**Search over biaxial strain in the (0001) plane for a target mean nearest-neighbour distance of ZrHfAl4C5 (R3m)**

At which biaxial strain in the (0001) plane does ZrHfAl4C5 (R3m) reach a mean nearest-neighbour distance of 2.101 Å, within 0.001 Å? This is determined by calculations with SevenNet-0 in SevenNet 0.13.0. Calculations are available only at 0, +1, +2 and +3 %.

The first run, at +3 %, gives 2.120 Å. The current value is too high. Since stretching a crystal usually moves its atoms apart, the next setting is +1 %, which gives 2.101 Å. That lies within the tolerance, so no further runs are made.